## Adjusting the thickness of a hydrogen-capped film with (110) faces to set the electron affinity of Ge (diamond)

This search aims to find the thickness of a hydrogen-capped film with (110) faces at which Ge (diamond) attains an electron affinity of 3.533 eV, to within 0.040 eV, using PBEsol calculations in VASP 6.6.1. Runs were possible at 4, 8, 12.1 and 16.1 Å and at no other settings, which limits the question to these points.

We begin at 16.1 Å, which yields 3.837 eV.

With the first run at a limit of the range and its value too high, the search could move in one direction only. It turned next to 8 Å, and the result was 3.536 eV. The result falls within the tolerance, which ends the search after two runs.